Our question concerns PbSe (rock salt): which biaxial strain in the (110) plane yields a density of 7.81 g/cm³ within 0.02 g/cm³? We proceed by running r2SCAN calculations in the unnamed plane-wave code. Since calculations could be done at -2.4, -1.2, 0, +1.2 and +2.4 % only, the question must be answered among these values.

The search opens with a run at 0 %, which gives 8.06 g/cm³. +2.4 % is the next choice: the value is too high, and stretching a crystal usually lowers its density. It yields 7.82 g/cm³. We have thus reached 7.81 g/cm³ within the tolerance, and the search finishes here.